For CoNi3Si8 (Pmmm), we ask which biaxial strain in the (001) plane gives an in-plane stress of 4.9 GPa, with a tolerance of 0.5 GPa, and answer it with PBE runs in VASP. Runs can be performed at -2, -1, +1 and +2 %, but not at any intermediate setting.

Starting at +1 %, we obtain 2.7 GPa.

So far the value is too low. We know that more stretching needs more tensile stress, so the search continues with +2 % and obtains 5.2 GPa. The result falls within the tolerance, and no further runs are needed.